# NbVO4 (Cmmm): setting the mean nearest-neighbour distance by varying the biaxial strain in the (001) plane

For NbVO4 (Cmmm), the biaxial strain in the (001) plane is sought at which the mean nearest-neighbour distance comes to 1.9863 Å (within 0.0006 Å). Calculations with PBEsol in GPAW 26.7.0 were used for this. Runs can only be performed at the following settings: -0.5, 0, +0.5 and +1 %.

A first calculation was made at 0 %, giving 1.9790 Å. The value so far is too low. Since stretching a crystal usually moves its atoms apart, the next run uses +0.5 %, which gives 1.9834 Å.

From a straight line through the two most recent results, the target should be met near +0.83 %. The run was made at +1 %, the nearest possible setting, giving 1.9863 Å. That lies within the tolerance, and no further runs were needed.